### Target minimum optical phonon frequency among crystals of space group R3m

Among 11 crystals of space group R3m, one with a minimum optical phonon frequency of 81.4 cm⁻¹, within 5.0 cm⁻¹, was sought. Each candidate was calculated in turn with PBEsol in the unnamed code. Each candidate's volume per atom, known from previous calculations, is shown in the table below.

```
candidate    volume per atom (Å³)
ZrHf3Mo8                    17.61
Ge2SiN4                      9.39
GaB4AsP4                    13.44
Zn4CdTeSe4                  24.47
Si2C3                        9.69
Ga5As3P2                    21.60
ZnSiN2                      10.43
Al2Ga2Sb3As                 27.25
Ga2BiSb                     30.09
Ga4In3As7                   25.02
ZnBeS2                      16.66
```

The choice was guided by earlier results for crystals of space group R3m, in which a larger volume per atom mostly went with a lower minimum optical phonon frequency.

The first candidate was ZnSiN2, with a minimum optical phonon frequency of 163.9 cm⁻¹. The value was above the target. A larger volume per atom was needed, and Ga5As3P2, at 21.60 Å³, gave 45.9 cm⁻¹. A linear estimate from the last two results pointed to a volume per atom of about 18.24 Å³. The nearest remaining candidate was ZrHf3Mo8 (17.61 Å³), which gave 86.3 cm⁻¹. This was the crystal that was sought, and the search stopped after three runs.